Adjusting biaxial strain in the (010) plane to reach a target strain normal to the plane for B6PN5 (Cm)

Search over biaxial strain in the (010) plane for B6PN5 (Cm): the strain normal to the plane should come to 0.430 % within 0.060 %. Calculations: r2SCAN, VASP 6.6.1. The available settings are -2, -1, +1 and +2 %, and no runs can be made at other values.

Run 1 at +2 % yields -0.453 %.

So far the result is too low. Because a crystal that is stretched in a plane usually gets thinner across it, the search moves to +1 %. The result there is -0.235 %.

A straight line through the last two runs reaches the target at about -2.1 %. Nearest available setting: -2 %, giving 0.535 %.

Between -2 % and +1 % the result crosses the target. Trying -1 %: 0.255 %.

The target of 0.430 % falls between the results of two adjacent settings, -2 % and -1 %. Both miss the tolerance, so the search stops without a match. The best available is -2 % at 0.535 %. A linear estimate places the target at about -1.6 %.